Screening of crystals of space group P6_3/mmc for a wanted maximum zone-centre phonon frequency without LO shift

Which of 10 crystals of space group P6_3/mmc has a maximum zone-centre phonon frequency without LO shift of 230.26 cm⁻¹, within 20.00 cm⁻¹, is determined with rev-vdW-DF2 in Quantum ESPRESSO, the maximum zone-centre phonon frequency without LO shift being calculated for one candidate at a time. For every candidate, the mean atomic mass is already available, as listed below.

```
candidate  mean atomic mass (u)
WS2                       82.65
MoS2                      53.36
HfSe2                    112.14
WSe2                     113.93
WTe2                     146.35
GeC                       42.32
BAs                       42.87
MoSe2                     84.63
BN                        12.41
SnC                       65.36
```

It is known from earlier results for crystals of space group P6_3/mmc that the maximum zone-centre phonon frequency without LO shift is mostly lower when the mean atomic mass is higher. The search is directed accordingly. SnC is calculated first and yields 703.83 cm⁻¹. Since the target has been exceeded, HfSe2 is chosen for its higher mean atomic mass of 112.14 u, and it gives 225.77 cm⁻¹. With this result, the search is concluded. This crystal meets the target.